### Locating a prescribed formation energy within crystals of space group Pmma

Among 10 crystals of space group Pmma, the search looks for a formation energy of -3.02 eV/atom, allowing 0.10 eV/atom. Each candidate is calculated separately with SevenNet-l3i5 in SevenNet. Earlier calculations give the mean nearest-neighbour distance of each candidate:

```json
[
  {"candidate": "Si3Sn", "mean nearest-neighbour distance (Å)": 2.4443},
  {"candidate": "HfSiO4", "mean nearest-neighbour distance (Å)": 1.7280},
  {"candidate": "Pd2SiGe", "mean nearest-neighbour distance (Å)": 2.5076},
  {"candidate": "HfNi2Si", "mean nearest-neighbour distance (Å)": 2.4416},
  {"candidate": "LaHfNO2", "mean nearest-neighbour distance (Å)": 2.1664},
  {"candidate": "HfCoSi2", "mean nearest-neighbour distance (Å)": 2.4345},
  {"candidate": "LaZrNO2", "mean nearest-neighbour distance (Å)": 2.1741},
  {"candidate": "Co2CuGe2", "mean nearest-neighbour distance (Å)": 2.4175},
  {"candidate": "LaTiNO2", "mean nearest-neighbour distance (Å)": 2.0895},
  {"candidate": "Sr2ZrHfO6", "mean nearest-neighbour distance (Å)": 2.1823}
]
```

The choice of the next candidate follows a trend from earlier results for crystals of space group Pmma: where the mean nearest-neighbour distance is larger, the formation energy is mostly higher as well.

For Pd2SiGe, the first candidate, the formation energy is -0.40 eV/atom. Too high. A crystal with a smaller mean nearest-neighbour distance is chosen, LaTiNO2 (2.0895 Å), and gives -2.69 eV/atom. The value is too high. The candidate HfSiO4 has a smaller mean nearest-neighbour distance, 1.7280 Å, and its result is -3.02 eV/atom. This crystal is the one sought, and the search stops after three runs.